# Finding a crystal with a target ionisation energy among films with (010) faces

I ask which of 13 films with (010) faces has an ionisation energy of 6.60 eV, within 0.08 eV, and calculate the ionisation energy one candidate at a time with LDA in SIESTA. For the crystal structures, I relied on a prior relaxation performed with PBEsol.

The table gives the band gap of every candidate, as obtained in earlier calculations.

| candidate | crystal structure | film | band gap (eV) |
|---|---|---|---|
| MnZnCdTe3(010) | Imm2 | 4.4 Å | 0.5 |
| MgSiP2(010) | Pna2_1 | 12.1 Å | 1.6 |
| AlGa2As3(010) | Imm2 | 12.1 Å | 0.9 |
| NbVO5(010) | Cm | 5.6 Å | 1.7 |
| ZnCd3Se2S2(010) | Cm | 8.3 Å | 1.9 |
| Li2ScBiS4(010) | C2/m | 9.4 Å | 1.1 |
| Mg4ZnO5(010) | Immm | 6.3 Å | 2.9 |
| HfTiO4(010) | Pc | 9.9 Å | 3.0 |
| Hg4TeSeS2(010) | Cm | 4.3 Å | 1.6 |
| ZnCdSe2(010) | Cm | 10.3 Å | 1.7 |
| HfZn2SnO6(010) | P2_1/c | 10.7 Å | 1.8 |
| Pb5SeS4(010) | Immm | 8.9 Å | 0.8 |
| TlBiCl4(010) | Cmmm | 5.1 Å | 2.2 |

For films with (010) faces, earlier results indicate that the ionisation energy is mostly higher where the band gap is larger. This guides my choice.

For the first candidate, HfZn2SnO6(010), the calculation gives 6.37 eV.

Too low. A crystal with a larger band gap comes next, namely ZnCd3Se2S2(010) at 1.9 eV, which gives 6.10 eV.

Contrary to the rule of thumb, ZnCd3Se2S2(010) lies further from the target, which shows that the band gap alone does not decide the outcome. Since the value is too low, the next candidate should have a larger band gap. I take TlBiCl4(010) (2.2 eV), which yields 6.65 eV.

This crystal is the one sought, as its value is close enough to 6.60 eV to meet the tolerance.